# Searching among crystals of space group P3m1 for a given minimum optical phonon frequency

Among 11 crystals of space group P3m1, we seek one whose minimum optical phonon frequency is 186 cm⁻¹, to within 5 cm⁻¹. Each candidate is calculated in turn with AM05, using SIESTA.

The table below lists the mean nearest-neighbour distance of the candidates, as obtained in earlier calculations.

\begin{tabular}{lr}
\hline
candidate & mean nearest-neighbour distance (Å) \\
\hline
MgSiSb2 & 2.6259 \\
GaBSbAs & 2.2723 \\
MgSiP2 & 2.2889 \\
Zn2HgS3 & 2.3772 \\
CdCuS2 & 2.3336 \\
MgSiAs2 & 2.3958 \\
InBN2 & 1.7139 \\
GaIn2Sb3 & 2.7558 \\
CdZnS2 & 2.3930 \\
MgGeN2 & 1.8918 \\
In3SbP2 & 2.6070 \\
\hline
\end{tabular}

Since earlier results for crystals of space group P3m1 show that a larger mean nearest-neighbour distance mostly accompanies a lower minimum optical phonon frequency, we let the mean nearest-neighbour distance guide the choice.

1. We begin with MgSiP2, for which the calculation gives 74 cm⁻¹.
2. Since the value is too low, the next candidate should have a smaller mean nearest-neighbour distance. We choose InBN2 (1.7139 Å), which gives 185 cm⁻¹.

The value is within the tolerance of the target, and this crystal is the one sought.